## Using the biaxial strain in the (001) plane to reach a given in-plane stress for V2O5 (P2_1/m)

For V2O5 (P2_1/m), which biaxial strain in the (001) plane gives an in-plane stress of -2.948 GPa, to within 0.600 GPa? Calculations with HSE06+D3(BJ), run in the unnamed code, will tell us. Calculations are possible at -2.4, -1.2, +1.2 and +2.4 %, but not at any setting in between.

The first calculation is made at +2.4 % and gives 5.071 GPa. The value so far is too high. Since more stretching needs more tensile stress, the next setting should be +1.2 %, which gives 2.864 GPa. A straight line through the last two runs reaches the target at about -2.0 %. The nearest available setting is -2.4 %, which gives -6.742 GPa. From a straight line through the two most recent points, the target lies near -1.0 %. At -1.2 %, the nearest available setting, the result is -3.314 GPa. That is within the tolerance, so the search finishes after four runs.